## The density of La3Ag3Si2Ge (P-6) as a function of the biaxial strain in the (0001) plane

The question here is at which biaxial strain in the (0001) plane the density of La3Ag3Si2Ge (P-6) comes to 6.973 g/cm³, to within 0.008 g/cm³. Calculations with r2SCAN in VASP 6.6.1 are used to find it. The settings open to us are limited to -1, -0.5, 0, +0.5 and +1 %, so only these can be considered.

We begin at -0.5 %, which gives 6.993 g/cm³. We know that stretching a crystal usually lowers its density. With the current value too high, this points to +0.5 % as the next setting, and the run there gives 6.909 g/cm³.

With the target between the results at -0.5 % and +0.5 %, the next setting is 0 %, which lies between them. There the value is 6.951 g/cm³. The search ends without a matching setting. The settings -0.5 % and 0 % are neighbours, and the target of 6.973 g/cm³ lies between their results, but neither result falls within the tolerance. The closer of the two is -0.5 %, with 6.993 g/cm³. A straight line between the two results would reach the target at about -0.26 %.